**Status of the search among crystals that contain zinc for a wanted density**

The task is to find, among 12 crystals that contain zinc, a crystal whose density is 5.05 g/cm³ to within 0.10 g/cm³. Each candidate is calculated separately using Quantum ESPRESSO 7.5 with AM05.

For every candidate I already have the mean atomic mass, given in this table.

| candidate | structure | mean atomic mass (u) |
|---|---|---|
| MgZnS2 | P3m1 | 38 |
| ZnHgTeSe | R3m | 118 |
| ZrZnAg2Se4 | I-42m | 86 |
| MgZn2BeTe4 | P3m1 | 84 |
| ZnCdSn2O6 | R3 | 51 |
| ZnF2 | rutile | 34 |
| LiZnP | half-Heusler | 34 |
| ZnS | zinc blende | 49 |
| ZnCdGe2O6 | R3 | 42 |
| ZnHgP | half-Heusler | 99 |
| NaZnAs | half-Heusler | 54 |
| ZnS | wurtzite | 49 |

Earlier results for crystals that contain zinc indicate that the density tends to be higher when the mean atomic mass is higher, so I chose candidates with this in mind. I started with ZnF2. Its density comes out as 4.87 g/cm³. The value is too low. So the next pick is MgZnS2, whose mean atomic mass is higher, at 38 u. It gives 3.04 g/cm³. The rule of thumb failed for MgZnS2, whose result moved away from the target. The mean atomic mass alone does not settle it, so the search continues. Since the result is too low, I moved to MgZn2BeTe4, whose mean atomic mass is higher at 84 u. The result is 5.00 g/cm³. With this result, I have found the crystal I was looking for, after three runs.